Finding the isotropic strain that gives GaN (P-6m2) the shortest interatomic distance we want

We run the unnamed code with PBE on GaN (P-6m2) and change the isotropic strain until the shortest interatomic distance lands on 2.19 Å, within 0.01 Å. Here the calculations cover -1.12, 0, +1.48 and +5.45 % and no other settings.

The first run, at +1.48 %, gives 2.21 Å. Right now we are too high. Here the physics helps: stretching the lattice lengthens the bonds. That points us to -1.12 %, which gives 2.16 Å. The linear estimate from the last two runs puts the target at about +0.4 %. So we go to 0 %, the nearest setting we have, which gives 2.18 Å. That falls inside the tolerance around the target, and we are done after three runs.